Finding the biaxial strain in the (100) plane that gives SnSiO4 (C2) the wanted volume per atom

We want to find the biaxial strain in the (100) plane that brings the volume per atom of SnSiO4 (C2) to 18.0 Å³, within 0.1 Å³. The volume per atom is calculated with SevenNet-0, using SevenNet 0.13.0. The available settings are limited to -1.5, 0, +1.5 and +3 %, and no runs are possible between or beyond them.

The search begins at +1.5 %. The result is 18.8 Å³. The value so far is too high. Since stretching a crystal usually gives it more volume, the next run moves to -1.5 %, which gives 18.0 Å³. That is within the accepted range of the target, so the search finishes here.